Using VASP with PBEsol, we calculate the longitudinal speed of sound of 10 crystals of space group R-3 one by one until one comes to 6.8 km/s, within 0.1 km/s.

The following table gives the known mean atomic mass for all candidates.

| candidate | mean atomic mass (u) |
|---|---|
| MgTiS3 | 33.67 |
| La2HfPbO6 | 75.95 |
| Pd2PtTe6 | 130.39 |
| ScGaBi2O6 | 62.86 |
| AlGaF6 | 26.34 |
| MgTiSe3 | 61.82 |
| Sc2GaInO6 | 37.04 |
| MgTiO3 | 24.03 |
| AlGaIn2O6 | 42.23 |
| KAlC2O6 | 18.61 |

In earlier results for crystals of space group R-3, the mean atomic mass and the longitudinal speed of sound mostly moved in opposite directions, with a higher mean atomic mass matching a lower longitudinal speed of sound. This informs which candidate comes next.

First, La2HfPbO6: the result is 4.5 km/s. Too low. The next choice is MgTiO3, whose mean atomic mass of 24.03 u is lower, and its result is 8.7 km/s. A linear estimate from the last two results gives a mean atomic mass of about 47.52 u. The closest remaining candidate is AlGaIn2O6, at 42.23 u, which yields 6.4 km/s. The straight line through the last two results reaches the target at a mean atomic mass of about 39.06 u. Next is Sc2GaInO6, whose mean atomic mass of 37.04 u is nearest, and the result is 6.8 km/s. With this, the crystal that was looked for is found.